Calculations with PBE+D3 in GPAW are used to identify which of 11 films that contain aluminium reaches an electron affinity of 3.795 eV, within 0.060 eV. The candidates are treated one at a time. The geometries were not optimised in these calculations but taken from an earlier relaxation with PBE.

For each candidate, the band gap is already known from previous calculations:

| candidate | crystal structure | film | band gap (eV) |
|---|---|---|---|
| AlGaSbAs(11-20) | P3m1 | 8.5 Å | 1.18 |
| AlGaO3(0001) | R-3 | 13.4 Å | 3.49 |
| Al6As5P(010) | Cm | 18.1 Å | 0.99 |
| Al2O3(0001) | R-3c | 17.5 Å | 4.79 |
| AlH3(11-20) | R-3c | 9.0 Å | 1.97 |
| AlInSbP(11-20) | P3m1 | 8.5 Å | 0.96 |
| AlB3N4(11-20) | P3m1 | 6.8 Å | 2.25 |
| AlGaSbP(11-20) | R3m | 6.2 Å | 0.18 |
| AlGa2As2N(010) | Imm2 | 7.7 Å | 0.18 |
| AlN(10-10) | P6_3/mmc | 5.7 Å | 1.78 |
| Al2PN(11-20) | P3m1 | 3.5 Å | 2.63 |

The choice of candidates is guided by a trend seen in earlier results for films that contain aluminium, in which a larger band gap is mostly accompanied by a smaller electron affinity.

The first candidate is AlGaO3(0001), whose electron affinity comes out as 3.136 eV.

Too low, then. Moving to a smaller band gap leads to Al2PN(11-20) (2.63 eV), for which the calculation returns 3.069 eV.

With Al2PN(11-20), the value moved in the wrong direction, a reminder that the band gap is only a rough guide. The search proceeds. Since the value is too low, the next candidate should have a smaller band gap. AlN(10-10), with 1.78 eV, gives 3.237 eV.

The last result lies below the target, which points to a crystal with a smaller band gap. AlInSbP(11-20), at 0.96 eV, produces 3.772 eV.

That matches the target of 3.795 eV, so this crystal is the one being looked for.